**Adjusting biaxial strain in the (10-10) plane to bring Sc (hcp) to a target mean nearest-neighbour distance**

Aim of these runs: find the biaxial strain in the (10-10) plane at which the mean nearest-neighbour distance of Sc (hcp) comes to 3.2075 Å within 0.0020 Å. Method: MACE-MPA-0, program: MACE. I can only run the calculations at 0, +0.75, +1.5 and +2.25 %.

First run at +1.5 %: 3.2246 Å. Stretching a crystal usually moves its atoms apart. With the current value too high, that points me to +0.75 %, and the run there gives 3.2082 Å. Close enough to 3.2075 Å. I stop the search after two runs.